Target: a density of 10.46 g/cm³ ± 0.02 g/cm³ for TaNb2CN2 (C2/m). The setting varied is pressure, and each run is a MACE-MPA-0 calculation in MACE 0.3.16. The available settings are limited to 0, 4, 8 and 12 GPa.

The search begins at 4 GPa, which yields 10.25 g/cm³.

The current value is too low, and pressure raises the density. The search therefore continued with 8 GPa, which produced 10.37 g/cm³.

The last two runs, joined by a straight line, point to about 11.0 GPa. Taking the nearest available setting, 12 GPa, gives 10.47 g/cm³.

The result falls within the tolerance, which completes the search.